I go through 9 crystals of three elements one by one, calculating the minimum direct gap with DD-RSH-CAM in VASP 6.6.1, until one is within 0.100 eV of 2.235 eV. The geometries come from an earlier relaxation with r2SCAN.

The candidates with their known mean atomic mass:

```
candidate,structure,mean atomic mass (u)
TiGe3O8,Pmmm,33
ZrIrSb,half-Heusler,135
AlInO3,R3c,38
Sr2SiO4,I4/mmm,38
Zn3BeS4,P-43m,42
HfIrSb,half-Heusler,164
HfSnO4,Cmmm,60
TiIrSb,half-Heusler,121
Nb2MoO8,Cmm2,37
```

For crystals of three elements, earlier results suggest that the minimum direct gap is mostly smaller where the mean atomic mass is higher. I pick candidates on that basis. The first crystal I calculate is Nb2MoO8, with a minimum direct gap of 3.627 eV. Too high, so next a crystal with a higher mean atomic mass: HfSnO4, at 60 u. It gives 5.334 eV. Against the rule of thumb, HfSnO4 takes me further from the target. The mean atomic mass alone does not decide it, and I go on. Since the value is too high, I pick ZrIrSb, whose mean atomic mass is higher at 135 u. Result: 2.268 eV. That is the one. I stop here.